### Searching among films that contain aluminium for a crystal with a chosen electron affinity

Calculations at the PBEsol level in Quantum ESPRESSO 7.5 are used here to find, one by one, which of 10 films that contain aluminium has an electron affinity of 2.89 eV, within 0.07 eV.

Earlier calculations already provide band gap for all candidates, summarised in this table.

| candidate | crystal structure | film | band gap (eV) |
|---|---|---|---|
| AlBPN(010) | Cm | 6.1 Å | 1.2 |
| AlIn4Sb3As2(010) | Cm | 4.5 Å | 1.3 |
| AlGaAsN(11-20) | P3m1 | 7.1 Å | 0.5 |
| Y2AlGaN4(010) | Cm | 8.7 Å | 1.4 |
| Al2In2As3P(010) | Cm | 8.2 Å | 1.1 |
| Al2GaAs2P(100) | Imm2 | 7.9 Å | 1.0 |
| AlCuSe2(110) | I-42d | 3.9 Å | 2.5 |
| AlGaInSb3(11-20) | P3m1 | 8.9 Å | 0.7 |
| Al3GaO6(0001) | – | 9 Å, Ga at the surface | 4.0 |
| AlGaO3(0001) | R-3 | 13.3 Å | 3.8 |

For films that contain aluminium, earlier results indicate that electron affinity mostly falls where band gap is larger. The search uses this to pick candidates.

The first candidate is Al2GaAs2P(100), with an electron affinity of 4.29 eV.

Since the result is above the target, AlCuSe2(110) is chosen next for its larger band gap of 2.5 eV. Its result is 3.39 eV.

Too high. Next is AlGaO3(0001), whose band gap of 3.8 eV is larger, with a result of 2.88 eV.

This crystal is the one that was looked for, and the search ends here.